Among crystals that contain niobium, a crystal with a given density

One at a time, 10 crystals that contain niobium are calculated with PBEsol in Quantum ESPRESSO until one shows a density of 7.634 g/cm³, within 0.200 g/cm³. The table below lists the mean atomic mass, already known, for each candidate.

```
candidate           mean atomic mass (u)
NbVSe2O2 (Cmmm)                    55.63
NbS (NiAs type)                    62.48
TaNb5N6 (P-62m)                    60.79
NbAg (Pmma)                       100.39
YNbO4 (P2/c)                       40.97
Ti2NbVPdSi3 (Pmm2)                 53.78
Nb2VNi (Ama2)                      73.86
NbW2Mo2 (Fmm2)                    130.50
NbRhO4 (I4_1md)                    43.30
Ba2HfNbO6 (P4/mmm)                 64.21
```

For crystals that contain niobium, earlier results indicate that the density is mostly higher where the mean atomic mass is higher. The search uses this as a guide. For NbVSe2O2, the first candidate, the result is 6.060 g/cm³. Since the result is too low, the next candidate has a higher mean atomic mass. This is Nb2VNi, at 73.86 u, and it gives 8.343 g/cm³. Taking a straight line through the last two results, a mean atomic mass of about 68.20 u should meet the target. This makes Ba2HfNbO6, at 64.21 u, the next choice, and it gives 7.637 g/cm³. The crystal thus meets the target within the tolerance, and the search ended.